**Which of the crystals of space group Pa-3 has the wanted minimum direct gap**

Which of 12 crystals of space group Pa-3 has a minimum direct gap of 2.144 eV, within 0.200 eV? The minimum direct gap is calculated for one candidate at a time, with HSE06@PBE in GPAW. The crystal structures were relaxed beforehand with a different method, PBEsol.

The candidates and their known mean atomic mass are listed here.

| candidate | mean atomic mass (u) |
|---|---|
| CdTe2 | 122.54 |
| RuSe2 | 86.34 |
| AlHO2 | 15.00 |
| PtP2 | 85.68 |
| ZnN2O6 | 21.04 |
| MgTe2 | 93.17 |
| InHO2 | 36.96 |
| PtAs2 | 114.97 |
| ZnSe2 | 74.44 |
| RuS2 | 55.06 |
| GaP | 50.35 |
| MgS2 | 29.48 |

Among crystals of space group Pa-3, earlier results link mean atomic mass and minimum direct gap. A higher mean atomic mass mostly means a smaller minimum direct gap. We pick candidates on that basis. We begin with ZnN2O6 and get 5.596 eV. Too high. Next is PtP2, whose mean atomic mass is higher (85.68 u). The result is 2.123 eV. This is the crystal we were looking for.